## Setting the lattice parameter c of Pt2Si (P-62m) through the share of Pt replaced by Ni

For Pt2Si (P-62m), a lattice parameter c of 3.49 Å is wanted, within 0.01 Å. The share of Pt replaced by Ni that gives it is found from SG4 calculations in VASP. The runs are limited to 0, 5.56, 8.33 and 16.67 %.

A first run at 16.67 % gives 3.47 Å. Too low a value was returned by the first run. That run had been made at an extreme setting. For this reason the remaining candidates all lie on one side, and 5.56 % is taken next. The result is 3.52 Å. The last two runs are joined by a straight line. It meets the target at about 12.2 %. At 8.33 %, the nearest setting, 3.49 Å is found. This is within the tolerance, and the search ends.